A search through crystals that contain nitrogen for a wanted value of density

Calculations with r2SCAN+SOC in the unnamed code, one candidate at a time, are used to find which of 13 crystals that contain nitrogen has a density of 16.253 g/cm³, within 0.400 g/cm³. To guide the search, we use the mean atomic mass of each candidate, which is already available:

```
candidate  structure  mean atomic mass (u)
Ta2N           P-31m                 125.3
HfTi3N4         Pmmm                  47.3
GaAlN2          P3m1                  31.2
ScGa3N4        P-43m                  38.8
Ca6PbBiN2      Fm-3m                  68.5
Ga4P3N         Pm-3m                  48.2
TaN          WC type                  97.5
AlIn3PN3        P3m1                  55.6
MoN          WC type                  55.0
ZrHfMoN3        P3m1                  67.9
WN           WC type                  98.9
ScB3N4         P-43m                  16.7
ZrNb2CN2        P3m1                  52.8
```

Earlier calculations on crystals that contain nitrogen show that the density mostly increases with the mean atomic mass. This rule, which we apply only to crystals that contain nitrogen, guides the choice.

Starting with ScB3N4, we find a density of 3.551 g/cm³. The value falls short, which points to a crystal with a higher mean atomic mass. For WN (mean atomic mass 98.9 u) the calculation yields 16.133 g/cm³. This crystal meets the requirement, and we stop here after two runs.